Using GPAW with HSE06@PBE, I looked for the biaxial strain in the (10-10) plane at which the minimum direct gap of Al2GaInO6 (R3) came to 5.225 eV, allowing a deviation of 0.009 eV. Before these runs, the structures had already been relaxed with PBEsol. Runs were possible at -3.6, -2.4, -1.2 and 0 % and at no other settings.

My first run was at 0 %. It gave 5.116 eV.

The result from the first run, made at an end setting, was too low. Because no setting existed past that end, the search could only continue in one direction, and −1.2 % gave 5.224 eV. With that run inside the tolerance, the search was complete after two runs.